Among 14 crystals of space group I-42m, a crystal with a minimum optical phonon frequency of 365.7 cm⁻¹, within 9.0 cm⁻¹, was sought. Candidates were calculated one after another with PET-OMat-S in UPET. Earlier calculations had already given the bulk modulus of every candidate. These values were as follows.

| candidate | bulk modulus (GPa) |
|---|---|
| MgCd2HgS4 | 52.7 |
| CoCu2PbSe4 | 54.8 |
| ScZn2CuSe4 | 56.7 |
| Li3BiO4 | 54.4 |
| NaAlHg2S4 | 44.8 |
| HfCo4Ge6 | 135.5 |
| Mn2GaAgSe4 | 49.7 |
| NaGa2CuTe4 | 34.2 |
| BeAl2SiN4 | 203.7 |
| Zn2AlAgTe4 | 41.9 |
| Na3BiO4 | 40.5 |
| B4AsP3 | 142.5 |
| Mg2GaCuSe4 | 51.7 |
| Li2CdGeTe4 | 26.1 |

In earlier results for crystals of space group I-42m, those with a higher bulk modulus had mostly shown a higher minimum optical phonon frequency. The candidates were selected on this basis.

The first candidate was MgCd2HgS4, with a minimum optical phonon frequency of 42.9 cm⁻¹.

This was too low, so a crystal with a higher bulk modulus came next: BeAl2SiN4, with 203.7 GPa. It gave 368.2 cm⁻¹.

With this result, the crystal that had been sought was found after two runs.